Volume per atom of NaInO2 (R-3m) as a function of biaxial strain in the (0001) plane

The runs below seek the biaxial strain in the (0001) plane at which NaInO2 (R-3m) has a volume per atom of 12.87 Å³, within 0.03 Å³. All of them were carried out with PBEsol in ABINIT. Because runs are possible only at 0, +1.2, +2.4 and +3.6 %, any setting outside this list lies beyond what the data set can address.

Starting at 0 %, the value obtained is 12.47 Å³. The value so far was too low, and since stretching a crystal usually gives it more volume, the search moved to +1.2 %, which gave 12.68 Å³. Drawing a straight line through the two most recent results puts the target at about +2.3 %. The closest setting that can be used is +2.4 %, which gives 12.89 Å³. This is within the tolerance of the target, so the search ended here after three runs.